The task is to find, among 10 crystals of space group Cmmm, a crystal whose Young's modulus is 135.4 GPa, with a tolerance of 7.0 GPa. Each candidate is calculated in turn using SevenNet-0 in SevenNet 0.13.0. Previous calculations provide the formation energy of each candidate, and the table below gathers them together.

```json
[
  {"candidate": "ZrGeO4", "formation energy (eV/atom)": -2.43},
  {"candidate": "SiSn2CO8", "formation energy (eV/atom)": -1.32},
  {"candidate": "NbTeO", "formation energy (eV/atom)": -1.26},
  {"candidate": "Fe5Ni", "formation energy (eV/atom)": 0.01},
  {"candidate": "Ni2PtRu3", "formation energy (eV/atom)": 0.11},
  {"candidate": "Fe5Ni3", "formation energy (eV/atom)": -0.03},
  {"candidate": "TaSeO", "formation energy (eV/atom)": -1.58},
  {"candidate": "LaCdNiSi", "formation energy (eV/atom)": -0.51},
  {"candidate": "GeSnO4", "formation energy (eV/atom)": -1.64},
  {"candidate": "Ba3Zr2SnO9", "formation energy (eV/atom)": -2.94}
]
```

Since earlier results for crystals of space group Cmmm show the Young's modulus mostly to be lower when the formation energy is higher, the candidates are chosen with this in mind. The search begins with GeSnO4, for which the calculation gives 251.2 GPa. As the result lies above the target, the next choice is Ni2PtRu3, with a higher formation energy of 0.11 eV/atom. It gives 120.1 GPa. Assuming a straight line through the last two results gives an estimated formation energy of -0.09 eV/atom. Of the candidates still open, Fe5Ni3, with -0.03 eV/atom, is closest. It gives 126.9 GPa. That is too low, so the next candidate is a crystal with a lower formation energy: LaCdNiSi, whose formation energy is -0.51 eV/atom. It gives 65.3 GPa. Here the rule of thumb fails, as LaCdNiSi is further from the target. Since formation energy is not all that counts, we proceed with the search. Since the value falls short of the target, the next candidate should have a lower formation energy. This is TaSeO, at -1.58 eV/atom, which yields 132.1 GPa. This is the crystal that was sought, so the search stops after five runs.